**Finding the strain along [010] under uniaxial stress at which ZrO2 (P2_1/c) reaches a target uniaxial stress**

The aim was to find the strain along [010] under uniaxial stress that brings the uniaxial stress of ZrO2 (P2_1/c) to -1.864 GPa, within a tolerance of 0.090 GPa, on the basis of rigid-ion Morse calculations carried out in LAMMPS. Runs can be carried out only at -1.5, -0.75, +0.75 and +1.5 %, with no intermediate settings.

Starting at +0.75 %, we obtain 2.355 GPa. With the current value too high, the choice of the next setting follows from the fact that more stretching needs more tensile stress. Accordingly, -0.75 % is calculated next and yields -1.865 GPa. This agrees with the target of -1.864 GPa within the tolerance, and the search therefore ends here.